Target: a volume per atom of 11.60 Å³ (tolerance 0.01 Å³) for ZrTiH2 (Pm), adjusted through the share of Zr replaced by Hf. Method: PBE, VASP. Calculations are available only at 0, 33.3, 66.7 and 100 %.

At 33.3 %, the first calculation yields 11.51 Å³.
Since the result falls short of the target and one run does not indicate the direction, a second calculation was made at 66.7 %. It yields 11.40 Å³.
A straight line through the last two runs reaches the target at about 6 %. The nearest available setting is 0 %, which gives 11.60 Å³.
This is within the tolerance, and the search ends after three runs.